The task is to find the share of Nb replaced by V at which the lattice parameter c of NbC (rock salt) reaches 4.42 Å, within 0.02 Å. We answer it with PBE calculations in VASP 6.6.1. Here the available settings are 0, 33.3, 66.7 and 100 %, and results exist for no others.

Starting at 100 %, the result is 4.16 Å. We started at one end of the available settings, and the value there is too low. Only the settings on the opposite side can help, so the next run uses 66.7 % and yields 4.31 Å.

Taking the last two runs as points on a straight line puts the target at roughly 42 %. Running at 33.3 %, as near to that as the settings allow, gives 4.42 Å. This meets the target of 4.42 Å within the tolerance, which ends the search.